ScInN2 (P3m1): finding the biaxial strain in the (0001) plane that gives the wanted mean nearest-neighbour distance

Here the goal is a mean nearest-neighbour distance of 2.141 Å for ScInN2 (P3m1), within 0.001 Å, and the setting to vary is biaxial strain in the (0001) plane. All runs use PBE in Quantum ESPRESSO. Runs were only possible at 0, +1.2, +2.4 and +3.6 %, so the answer is limited to those points.

A first run at 0 % yields 2.128 Å. The value so far is too low. Since stretching a crystal usually moves its atoms apart, the next setting to try is +2.4 %, which gave 2.141 Å. With that, the target is met within tolerance and no further runs are needed.